At what biaxial strain in the (100) plane does the mean nearest-neighbour distance of Mn2AlSb (P2_1) reach 2.5626 Å, within 0.0010 Å? We answer this with calculations using PET-OMat-S in UPET. Only the following settings are available for runs: -1.6, -0.8, 0, +0.8 and +1.6 %.

We begin at 0 % and obtain 2.5558 Å. The value so far is too low. Since stretching a crystal usually moves its atoms apart, the next setting should be +0.8 %. The run at +0.8 % gives 2.5623 Å. We have reached the target of 2.5626 Å within the tolerance, which ends the search.